Searching films with (11-20) faces for a crystal with a target electron affinity

The task was to identify, among 13 films with (11-20) faces, a crystal with an electron affinity of 4.354 eV ± 0.080 eV. I calculated candidates one by one using PBEsol in SIESTA. I start from the band gap of the candidates, which earlier calculations have already determined. The values are listed below.

| candidate | crystal structure | film | band gap (eV) |
|---|---|---|---|
| InCuO2(11-20) | P3m1 | 3.5 Å | 0.7 |
| CaZn2SbAs(11-20) | P3m1 | 4.3 Å | 1.7 |
| SiGe2Sn(11-20) | R3m | 6.2 Å, H-capped | 1.4 |
| Ga2SbAs(11-20) | R3m | 8.3 Å | 0.8 |
| CdGeN2(11-20) | P3m1 | 6.6 Å | 0.3 |
| MgCd2S3(11-20) | P3m1 | 8.2 Å | 2.3 |
| In5As2P3(11-20) | R3m | 4.2 Å | 1.7 |
| ScGaN2(11-20) | P3m1 | 6.7 Å | 2.1 |
| SiGe3(11-20) | P3m1 | 4.0 Å, H-capped | 2.7 |
| LiInTe2(11-20) | P3m1 | 9.0 Å | 1.1 |
| Ga4InP5(11-20) | R3m | 3.9 Å | 1.8 |
| K2Be2AsP(11-20) | P-6m2 | 5.7 Å | 1.4 |
| SiSn(11-20) | wurtzite | 8.5 Å, H-capped | 1.5 |

Among films with (11-20) faces, earlier results indicate that a larger band gap usually comes with a smaller electron affinity. This tells me which candidate to try. My first calculation was for Ga4InP5(11-20). It gave 3.610 eV. Since the value falls short of the target, I took LiInTe2(11-20), whose band gap is smaller at 1.1 eV. The result was 4.369 eV. This crystal is the one I was looking for.